Matching a required band gap within a set of crystals that contain gallium

The task is to find which of 15 crystals that contain gallium has a band gap of 3.00 eV, within 0.10 eV. The band gap is calculated with PBE0@PBE in GPAW, one candidate at a time. A word on the structures: they were relaxed with PBE before the calculations reported here.

For every candidate the mean atomic mass is already known, and the table below lists it.

| candidate | structure | mean atomic mass (u) |
|---|---|---|
| AlGa4P5 | Imm2 | 46.1 |
| Al2GaBN4 | Ama2 | 23.8 |
| YGaO3 | R3c | 41.3 |
| AlGaIn2P4 | P3m1 | 56.3 |
| AlGa5N6 | R3 | 38.3 |
| Ga2InN3 | P3m1 | 49.4 |
| AlGaInP3 | Imm2 | 50.7 |
| Ga3In2P5 | Imm2 | 59.4 |
| AlGa2P3 | Cmc2_1 | 43.2 |
| Cs3GaP2 | C2/c | 88.4 |
| AlGa2As2P | P3m1 | 57.9 |
| GaBO3 | R-3c | 25.7 |
| K2GaAgF6 | Fm-3m | 37.0 |
| MgGaInO4 | R3m | 39.0 |
| AlGa2InO6 | Cm | 37.7 |

Earlier results for crystals that contain gallium show that those with a higher mean atomic mass mostly have a smaller band gap. This guides the choice of the next candidate.

First we calculate AlGaIn2P4, which gives 2.09 eV.

Too low. Following the rule of thumb, we choose AlGa4P5, whose mean atomic mass of 46.1 u is lower, and find 2.92 eV.

Since the result is within the tolerance, the search has found its crystal.